Goal: a density of 6.348 g/cm³ (within 0.010 g/cm³) for Cd3Te2Se (C2), reached by changing the biaxial strain in the (001) plane. Calculations were done with PET-OMAD-S in UPET. The possible settings were -1.5, 0, +1.5 and +3 %, and runs were restricted to these.

Starting at 0 %, we obtained 6.517 g/cm³. Because stretching a crystal usually lowers its density and the last result was too high, the next setting followed directly: +1.5 %. Its run gave 6.429 g/cm³.

A linear estimate from the last two runs gave about +2.9 %. At +3 %, the nearest available setting, the result was 6.353 g/cm³. This was close enough to 6.348 g/cm³, which ended the search after three runs.